Searching point defects in crystals that contain sulfur for a given change in volume per atom

Question: which of 14 point defects in crystals that contain sulfur has a change in volume per atom of -3.071 %, within 0.200 %? The change in volume per atom is calculated with PBE+D3(BJ) in GPAW 26.7.0, one candidate at a time.

The table lists the distance to the site's neighbours of each candidate. The values come from earlier calculations.

\begin{tabular}{lrrr}
\hline
candidate & crystal structure & defect & mean distance to neighbours (Å) \\
\hline
Hf4TeSe6S & Pm & P-doped, cell of 24 atoms & 2.543 \\
Ga3InSe2S2 & P3m1 & 25\% Sb & 2.752 \\
Zr2TiSe3S3 & P3m1 & Bi-doped, cell of 36 atoms & 2.756 \\
AlAsSe2S2 & P-4 & Sb-doped, cell of 24 atoms & 2.465 \\
ZrHf2Se3S3 & P3m1 & Sb-doped, cell of 36 atoms & 2.941 \\
Ga4Te3S & P3m1 & 8.33\% As & 2.441 \\
WMoTeS3 & P3m1 & Bi-doped, cell of 36 atoms & 2.898 \\
W3MoSe6S2 & P3m1 & 16.7\% Sb & 2.871 \\
NbS2 & R3m & 7.14\% Cl & 2.544 \\
In4TeSe2S & P3m1 & N-doped, cell of 32 atoms & 2.165 \\
TiS3 & P2\_1/m & 4.17\% Cl, +0.75\% biaxial strain in the (001) plane & 2.518 \\
NbWSeS3 & P3m1 & 16.7\% As & 2.582 \\
Mo4Se5S3 & P3m1 & As-doped, cell of 36 atoms & 2.549 \\
W4SeS7 & Cm & 14.3\% P & 2.426 \\
\hline
\end{tabular}

Earlier results for point defects in crystals that contain sulfur show a trend. Those with a larger distance to the site's neighbours mostly have a larger change in volume per atom. This guides the choice. W4SeS7 with 14.3% P is calculated first. It gives -1.130 %. The result is above the target. So the next pick is N-doped In4TeSe2S, with a smaller distance to the site's neighbours of 2.165 Å. It gives -3.046 %. That is close enough to -3.071 %. This crystal is the answer.